Using MACE-MPA-0 in MACE, we searched among 11 crystals of 5 elements for one whose transverse speed of sound is 3.34 km/s, allowing a deviation of 0.05 km/s, and calculated the candidates one by one. We started from the known mean atomic mass of all candidates, given in the table below.

```
candidate              mean atomic mass (u)
Sc4HfSi2GeO14 (Cm)                     32.3
LaNbAlPbO6 (F-43m)                     56.2
LuYScAlO6 (R3)                         43.2
MgZn5Al3GaO12 (Cm)                     31.5
Al3B3Sb2PN3 (P31m)                     35.8
TiNbSiGeO8 (I-4m2)                     30.8
Na2Li2Ta3NbO12 (R3)                    44.4
NiPd3Pt2SiGe2 (Pm)                    104.6
Al2GaInSbAs3 (Cm)                      73.1
BaSrZrPbO6 (P4_2/mmc)                  61.9
Zn2Be3CdTe3Se3 (P31m)                  74.2
```

Earlier results for crystals of 5 elements show that those with a higher mean atomic mass mostly have a lower transverse speed of sound, and this was used to guide the choice of candidates.

The search opened with Al3B3Sb2PN3, which gave 3.22 km/s.

That was lower than wanted, so the search continued with MgZn5Al3GaO12, which has a lower mean atomic mass at 31.5 u. Its result was 3.32 km/s.

This is the crystal that was sought, so the search ended here after two runs.